## Search for a target minimum direct gap among crystals that contain lead

The aim is to find, among 13 crystals that contain lead, one with a minimum direct gap of 2.2 eV to within 0.1 eV. Candidates are calculated one after another using WC in Quantum ESPRESSO 7.5. The geometries come from an earlier relaxation with PBE. For all candidates, the mean atomic mass is known already, as listed here.

```
candidate            mean atomic mass (u)
CdPbTe2 (P3m1)                        144
MgPbF4 (Pmn2_1)                        51
Ba2TiPbO6 (Fm-3m)                      63
HfGePb2N4 (Cm)                         90
Pb2SeS (Pmmn)                         131
Li8PbO6 (R-3)                          24
Cs2GePbCl6 (P4/mmm)                    76
Pb2TeSe (R-3m)                        155
HfAl2PbO6 (Imm2)                       54
TiSnPb2O6 (Pmm2)                       68
CaSn2PbO6 (Amm2)                       58
Pb3SeS2 (I4/mmm)                      127
TiSnPb2O6 (P4/mmm)                     68
```

Among crystals that contain lead, a higher mean atomic mass has mostly gone with a smaller minimum direct gap in earlier results. The choice of candidate follows this.

The first candidate is Li8PbO6, with a calculated minimum direct gap of 2.4 eV. A higher mean atomic mass is needed after this high result, and MgPbF4, at 51 u, is calculated next, giving 4.6 eV. Contrary to the rule of thumb, MgPbF4 gives a value further from the target, which shows that the mean atomic mass is not the only factor. Further candidates are calculated. Since the result exceeds the target, the next candidate is Pb3SeS2, with a higher mean atomic mass of 127 u. Its result is 0.3 eV. A straight line through the last two results places the target at a mean atomic mass of about 93 u. Of the remaining candidates, HfGePb2N4 comes closest (90 u), and it gives 2.3 eV. The result matches the target of 2.2 eV within the tolerance, so this is the crystal that was looked for.